Selecting a crystal with a target minimum direct gap from crystals that contain germanium

Among 10 crystals that contain germanium, the search is for a crystal with a minimum direct gap of 2.246 eV, within 0.100 eV, and the candidates are taken one by one and calculated with PBE using CP2K. For each of the candidates, the formation energy is known from previous calculations, as summarised in the table that follows.

| candidate | structure | formation energy (eV/atom) |
|---|---|---|
| HfGe5N8 | I-4 | -0.17 |
| Ge3C5 | P-43m | 0.72 |
| Hf2SiGeO8 | C2 | -2.75 |
| ZrSi2Ge3N8 | Pm | -0.52 |
| Ag4GeCS6 | Cm | -0.02 |
| ZrHfGe2O8 | I-4m2 | -2.51 |
| CaGaGeH | P3m1 | -0.42 |
| Li2Ga2SiGe3O12 | P1 | -1.88 |
| Ti2GeO6 | C2 | -2.49 |
| ZrGeO4 | Pmn2_1 | -2.38 |

Earlier results for crystals that contain germanium show that those with a higher formation energy mostly have a smaller minimum direct gap, and this trend guides the choice of candidates.

The search begins with Ge3C5, whose minimum direct gap comes out as 1.816 eV. Because the value is below the target, Ag4GeCS6 is tried next, since its formation energy of -0.02 eV/atom is lower. It returns 0.613 eV. The outcome for Ag4GeCS6 goes against the rule of thumb, since it lies further from the target, and so the formation energy cannot be all that matters. The search carries on. With the value too low, the next choice is Li2Ga2SiGe3O12, which has a lower formation energy of -1.88 eV/atom and gives 3.136 eV. With the value too high, the next choice is ZrSi2Ge3N8, which has a higher formation energy of -0.52 eV/atom and gives 2.202 eV. With this result, the crystal in question is identified as the one that was sought, after four runs in total.